To find the thickness of a hydrogen-capped film with (001) faces for which the minimum direct gap of SiGe (Pmma) is 1.033 eV (within 0.060 eV), I ran a series of PBEsol calculations in VASP. All calculations used structures that had previously been relaxed with PBE. Only 5.6, 11.2, 16.8 and 22.4 Å can be used as settings.

The first run, at 5.6 Å, gives 1.831 eV.

First run: an extreme setting, and the value is too high. There is nothing further out in that direction, so the search moves the other way. 16.8 Å gives 0.744 eV.

With the target between the values at 5.6 Å and 16.8 Å, I chose 11.2 Å, which lies between these settings, and obtained 1.058 eV.

This falls within the tolerance, which ends the search after three runs.

The following table gives the complete sequence of runs described above.

| thickness (Å) | minimum direct gap (eV) |
|---|---|
| 5.6 | 1.831 |
| 16.8 | 0.744 |
| 11.2 | 1.058 |